This search determines the biaxial strain in the (110) plane that brings the volume per atom of LaYCu2Sb4 (P4mm) to 24.7 Å³ (tolerance 0.1 Å³). Each run is a SevenNet-l3i5 calculation in SevenNet. Runs are available only at -2.4, -1.2, 0, +1.2 and +2.4 %.

We begin at 0 % and obtain 24.1 Å³.

The result so far is too low. Since stretching a crystal usually gives it more volume, the next run uses +1.2 %, which gives 24.4 Å³.

A straight line through the last two runs reaches the target at about +2.4 %. The nearest available setting, +2.4 %, gives 24.7 Å³.

The value falls inside the tolerance, and the search ends here.